This search seeks the strain along [100] under uniaxial stress for which the density of TiWO4 (P2_1/c) equals 7.041 g/cm³ within 0.004 g/cm³. All runs are PET-OMat-S calculations in UPET. Only the settings -2, -1, 0, +1 and +2 % are available for calculation.

At 0 %, the first run yields 7.068 g/cm³.

The last result was too high. The relevant physical fact is that stretching a crystal usually lowers its density. Accordingly, +1 % was chosen next. This run gave 7.051 g/cm³.

A linear estimate gives about +1.6 %. The nearest setting that can be used is +2 %. It gives 7.033 g/cm³.

The settings +1 % and +2 % are neighbours among those available. The target of 7.041 g/cm³ lies between their results. Neither result is within the tolerance. The closer one comes from +2 %, with 7.033 g/cm³. A straight line between the two results reaches the target at about +1.6 %.